# How the pressure was adjusted to set the density of Zn3Ni2Si (Fd-3m)

Our goal was a density of 7.440 g/cm³, within 0.030 g/cm³, for Zn3Ni2Si (Fd-3m). The question was which pressure gave this, and we found out by calculation with PBE in VASP 6.6.1. We restricted ourselves to 0, 3, 6 and 9 GPa, because no calculations could be carried out at any other setting.

At 3 GPa, the first calculation gave 7.498 g/cm³. We were too high at this stage. Since pressure raises the density, we moved to 0 GPa, on the side that should correct this. That run gave 7.337 g/cm³. The results for 0 GPa and 3 GPa lay on either side of the target of 7.440 g/cm³, but each was outside the tolerance. Because 0 GPa and 3 GPa were adjacent settings, the search stopped here. The nearest result came from 3 GPa, at 7.498 g/cm³. Interpolating linearly, we found that the target would be met at about 1.9 GPa.